Pressure as a route to a target lattice parameter a in Ir (hcp)

At which pressure does the lattice parameter a of Ir (hcp) reach 2.7056 Å, within 0.0020 Å? Calculations with MEAM in LAMMPS answer this. The available settings are 0, 5, 10, 15 and 20 GPa, and no others can be run.

Starting at 0 GPa, the calculation gives 2.7108 Å. The current result is too high, and pressure usually shortens the lattice parameters. The search therefore continues with 5 GPa, which gives 2.6992 Å. The target of 2.7056 Å lies between the results for 0 GPa and 5 GPa, which are neighbouring settings. Neither result is within the tolerance. The closer one is 0 GPa, with 2.7108 Å. A straight line between the two results reaches the target at about 2.2 GPa.